# Finding the biaxial strain in the (001) plane that gives Al2Ru (Fddd) its wanted volume per atom

For Al2Ru (Fddd), we search for the biaxial strain in the (001) plane that brings the volume per atom to 13.86 Å³, within 0.04 Å³. Each run uses r2SCAN in VASP. The available runs use -2, -1, 0, +1 and +2 %, and nothing lies in between.

The search begins at 0 %, which gives 13.73 Å³.

At this point the value is too low. The next run uses +1 %, because stretching a crystal usually gives it more volume, and it gives 13.94 Å³. The search ends without a setting that fits. The results for the neighbours 0 % and +1 % enclose the target of 13.86 Å³, but each misses it by more than the tolerance. The best available choice is +1 %, which gives 13.94 Å³, while a straight line between the two points reaches 13.86 Å³ at about +0.6 %.